Which of 11 crystals that contain lithium has a transverse speed of sound of 0.9 km/s, to within 0.1 km/s? The transverse speed of sound is calculated with PET-OMat-S in UPET 0.3.1, one candidate at a time. The table lists the candidates together with their mean atomic masses, which are already known.

| candidate | structure | mean atomic mass (u) |
|---|---|---|
| Li2MoGeO6 | R-3 | 27.85 |
| LiSbSe2 | Cmme | 71.66 |
| SrLi2Si2 | I4/mmm | 31.53 |
| LiAu2 | CdI2 type | 133.63 |
| Li2TaPO6 | R-3 | 32.18 |
| CsLiAu2S2 | C2/m | 99.65 |
| Li2VGaO4 | C2/m | 24.82 |
| Li4WO4 | I4/m | 30.62 |
| LiY2ZnIn2 | P-6m2 | 79.96 |
| LiInCo4Se8 | F-43m | 70.66 |
| Li2La2GaSi2 | Cmc2_1 | 59.66 |

For crystals that contain lithium, earlier results indicate that the transverse speed of sound is mostly lower where the mean atomic mass is higher. We let this steer the search. The search opens with LiInCo4Se8, which gives 1.7 km/s. Since the value is too high, we choose CsLiAu2S2, with a higher mean atomic mass of 99.65 u, and obtain 1.0 km/s. That matches the target of 0.9 km/s, so this crystal is the one sought.